The formation energy of CdSe2 (Pa-3) depends on the share of Cd replaced by Zn. The aim is a value of -0.3204 eV/atom, within 0.0009 eV/atom. The runs use PBEsol in VASP. Calculations are available only at 0, 25, 50, 75 and 100 %.

A first calculation at 100 % yields -0.3370 eV/atom. A value that is too low came from the first run. That run used a setting at the end of the range. The remaining candidates all lie on one side. 75 % comes next. The result is -0.3289 eV/atom. A linear estimate from the last two runs puts the target near 49 %. The closest setting that can be used is 50 %. The run there gives -0.3249 eV/atom. A linear estimate gives about 22 %. The run is made at 25 %, as close as the settings allow. The result is -0.3228 eV/atom. Further in the same direction lies 0 %. The run there gives -0.3200 eV/atom. This value is close enough to the target. The search is complete. By interpolation, the setting for exactly -0.3204 eV/atom is about 3.6 %.